## Target strain normal to the plane of NiPd2PtGe4 (Pm): scan over biaxial strain in the (100) plane

This search looked for the biaxial strain in the (100) plane at which NiPd2PtGe4 (Pm) had a strain normal to the plane of 3.70 %, within 0.30 %. All runs used PBEsol in the unnamed plane-wave code. Calculations were possible only at -3, -1.5, +1.5 and +3 %, so the search was restricted to these settings.

The first run, at -1.5 %, gave 1.66 %. Because a crystal that is stretched in a plane usually gets thinner across it, a value that was too low pointed towards -3 %. The run at -3 % gave 3.70 %. With this result inside the tolerance, the search was complete after two runs.